We want to find, among 13 crystals of space group C2/m, one whose minimum direct gap is 1.29 eV to within 0.10 eV. Each candidate is calculated in turn with PBEsol in ABINIT 10.8.3. For each candidate, the mean nearest-neighbour distance is known from earlier work, and the table below summarises it.

```
candidate  mean nearest-neighbour distance (Å)
ScAlInN3                                2.1496
TiZnO3                                  1.8505
Li5SbO5                                 1.9648
SiGe3O8                                 1.8244
MgZnO2                                  2.1044
Sc2GaInN4                               2.1920
Ga2Si2O7                                1.6845
Li5NbO5                                 1.9536
HfTiSn2O8                               2.0030
YSc2InN4                                2.2701
BaSn2PbS4                               2.8562
AlGaInN3                                2.1058
ZnBeO2                                  1.6575
```

The choice is guided by a pattern seen in earlier results for crystals of space group C2/m: a larger mean nearest-neighbour distance mostly comes with a smaller minimum direct gap.

Starting with ScAlInN3, the minimum direct gap is 2.06 eV.

The target lies below this value. The next crystal should have a larger mean nearest-neighbour distance, and YSc2InN4, at 2.2701 Å, is chosen. Its result is 1.26 eV.

This is the crystal we were looking for, so the search ends here, after two runs.